## Finding a chosen minimum direct gap in one of the crystals of three elements

Search over 14 crystals of three elements. Target minimum direct gap: 0.7 eV within 0.1 eV. Each candidate is a separate r2SCAN calculation in VASP. Already available for all candidates: the mean atomic mass.

```
candidate  structure  mean atomic mass (u)
HfSiC2            Pm                 57.65
LuGaO3          C2/m                 58.54
LaAuTe2         Pnnm                147.77
Cs2PtH6        Fm-3m                 51.88
RbAu3Se2       P-3m1                139.05
TlBiTe2         R-3m                167.14
Sc5GaN6        P-6m2                 31.55
Al3InP4        I-42m                 39.96
LiBiO3           R-3                 52.78
Si2GeN4          R3m                 26.40
Ba2CdN2       I4/mmm                 83.02
AlGa2As3      P6_3mc                 65.20
HfPbN2        P4/nmm                103.43
Ti3GeO8         Pmmm                 28.69
```

The search relies on earlier results for crystals of three elements. In these, the minimum direct gap is mostly smaller where the mean atomic mass is higher.

Candidate 1 is Al3InP4. The calculated minimum direct gap is 2.0 eV.

The result is above the target. HfPbN2 has a higher mean atomic mass (103.43 u) and is tried next. It gives 1.0 eV.

Linear estimate from the last two results: mean atomic mass of about 122.47 u. Nearest remaining candidate: RbAu3Se2, 139.05 u. Result: 2.2 eV.

The result for RbAu3Se2 moved away from the target, against the rule of thumb. The mean atomic mass is not all that counts. The search goes on. Since the result is too high, the next candidate should have a higher mean atomic mass. We choose TlBiTe2, with 167.14 u, and obtain 0.7 eV.

Done. TlBiTe2, with 0.7 eV. Total: four runs.